The aim is to find the biaxial strain in the (111) plane that brings the volume per atom of MgTe2 (Pa-3) to 28.37 Å³ within 0.06 Å³, using PET-OMat-S+D3(BJ) calculations performed in UPET. The available runs are restricted to the settings -1.5, -0.75, 0, +0.75 and +1.5 %.

Starting at -1.5 %, the calculation returns 27.80 Å³.
The last value was too low. Because stretching a crystal usually gives it more volume, the search continued at 0 %, where the value is 28.36 Å³.
This meets the target within the tolerance, and the search is concluded.